PBE calculations in VASP are used to find the pressure at which the mean nearest-neighbour distance of Li2MgSb2O7 (I4/mmm) equals 2.0366 Å to within 0.0020 Å. Runs are available at 0, 3, 6, 9 and 12 GPa and at no other settings.

The first run, at 12 GPa, gives 1.9895 Å. The value obtained so far is too low. Since pressure usually brings the atoms closer together, the next run uses 6 GPa, which gives 2.0096 Å. A straight line through the last two runs reaches the target at about −2.1 GPa. The nearest available setting is 0 GPa, which gives 2.0358 Å. With this result inside the tolerance, we stop after three runs.

Below is a summary of all runs described in this section, in the order in which they were carried out.

```
pressure (GPa)  mean nearest-neighbour distance (Å)
12                                           1.9895
6                                            2.0096
0                                            2.0358
```